We want the biaxial strain in the (10-10) plane at which LiNbO2 (P6_3/mmc) has a static permittivity of 15.5, to within 0.1, and we find it with r2SCAN calculations in the unnamed code. Results can be obtained for -2, -1, 0, +1 and +2 % and nothing in between.

The first run, at 0 %, gives 14.8.

That lies below the target. To see which way to go, a second run is made at +2 %, and it gives 16.7.

The last two runs, joined by a straight line, reach the target at roughly +0.7 %. So the next run is at +1 %, the nearest setting available, giving 15.5.

With this result inside the tolerance, the search is complete after three runs.